At what thickness of a film with (100) faces does the surface energy of Ti2N (rutile) come to 2.718 J/m², within 0.008 J/m²? This is answered by calculations with PBE, carried out in Quantum ESPRESSO 7.5. The settings covered by the runs are 5, 7.4, 9.9 and 12.4 Å. No other settings can be checked with this data.

Starting at 5 Å, the calculation gives 2.631 J/m². The first run used a setting at one end of the available range, and its value came out too low. Only settings on one side of it remain, so the next run uses 9.9 Å. It gives 2.779 J/m². With the target somewhere between the results at 5 Å and 9.9 Å, the next setting is 7.4 Å, and the result is 2.722 J/m². This meets the target of 2.718 J/m² within the tolerance. The search took three runs in total.